Searching point defects in crystals that contain cobalt for a desired defect formation energy

The question here is which of 10 point defects in crystals that contain cobalt has a defect formation energy of 0.8 eV to within 0.1 eV. We calculate the defect formation energy candidate by candidate with PBE, using Quantum ESPRESSO.

For reference, the table below lists the maximum shift of a host atom of each candidate, taken from earlier calculations.

```
candidate,crystal structure,defect,max. shift of a host atom (Å)
CoNiCu,P3m1,"Ni-on-Co antisite, cell of 27 atoms",0.011
VFeCoSi,F-43m,"Co-on-V antisite, cell of 32 atoms",0.020
Co3NiSi4,R3,"Si vacancy (next to 6 Co, 1 Ni and 6 Si), cell of 31 atoms",0.123
Ti3Co20B6,Fm-3m,"B-on-Co antisite (14-fold site), cell of 29 atoms",0.105
FeCo,CsCl type,"Co-on-Fe antisite, cell of 32 atoms",0.030
CoMoSi,half-Heusler,"H interstitial, cell of 25 atoms",0.161
Co,I4/mmm,"H interstitial, +2.4% biaxial strain in the (001) plane, cell of 28 atoms",0.061
Fe2Co21B6,Fm-3m,"B interstitial, cell of 30 atoms",0.044
Fe7Co,Im-3m,"Fe vacancy (next to 8 Fe), cell of 31 atoms",0.087
ScCo2,cubic Laves,"Sc vacancy, cell of 23 atoms",0.362
```

We are guided by earlier results for point defects in crystals that contain cobalt, in which a larger maximum shift of a host atom mostly came with a higher defect formation energy.

First in line is the B interstitial in Fe2Co21B6. Its defect formation energy is -0.1 eV.

Being below the target, this calls for a candidate with a larger maximum shift of a host atom. The H interstitial in CoMoSi, at 0.161 Å, gives 0.8 eV.

The result falls within the tolerance, so this is the crystal the search was after.